# Minimum direct gap across crystals of space group C2/m: a screening study

Using HSE06 in VASP 6.6.1, candidates from 12 crystals of space group C2/m are calculated one after another to find a minimum direct gap of 1.7 eV, within 0.1 eV. Relaxation of the crystal structures had been done beforehand with PBEsol.

The table below lists the mean atomic mass, already known, for each candidate.

| candidate | mean atomic mass (u) |
|---|---|
| Y2ScInN4 | 49 |
| ScAl5N6 | 22 |
| AlIn3Cu4O8 | 47 |
| Cs4NiPdAs4 | 100 |
| Bi4PClO4 | 97 |
| Si3Ge2 | 46 |
| Y2ScAlN4 | 38 |
| ZrTiO4 | 34 |
| VPO5 | 23 |
| Sr2PtTeO6 | 59 |
| Sc2Ti2S7 | 37 |
| Y2ScGaN4 | 44 |

Guiding the choice is a trend seen in earlier results for crystals of space group C2/m, where a higher mean atomic mass mostly goes with a smaller minimum direct gap.

The search opens with Sr2PtTeO6, which gives 4.1 eV. Too high. Next comes Cs4NiPdAs4, whose mean atomic mass is higher, at 100 u, and its result is 1.7 eV. This crystal is the one the search was looking for, found after two runs.